Finding a crystal with a target formation energy among crystals that contain niobium

Which of 12 crystals that contain niobium has a formation energy of −2.446 eV/atom, within 0.100 eV/atom? We calculate the formation energy one candidate at a time with PBE in VASP. Below is the volume per atom of each candidate, as obtained in earlier calculations.

```
candidate,volume per atom (Å³)
TiTa2NbO8 (Pmmm),11.8
NbVO4 (Pmmm),11.2
NbO4 (P4/mcc),10.8
LiNbO3 (Pnma),10.7
HfNb4C5 (R-3m),11.5
Nb5MoB3C3 (P3m1),11.6
HfTaNb2N4 (P2/m),11.0
NbNiWMo (F-43m),15.3
Ta5NbB4 (P4/m),12.7
TaNbMo3 (R3m),16.7
ZrNb3N4 (Pm-3m),11.1
Nb3Mo4 (C2/m),16.7
```

Candidates are chosen using a trend seen in earlier results for crystals that contain niobium. Those with a larger volume per atom mostly show a higher formation energy.

The calculation for NbO4, the first candidate, yields a formation energy of −1.100 eV/atom. This is too high, so the next candidate has a smaller volume per atom: LiNbO3, with 10.7 Å³. It gives −2.532 eV/atom. That meets the target of −2.446 eV/atom within the tolerance. The search ends here, after two runs.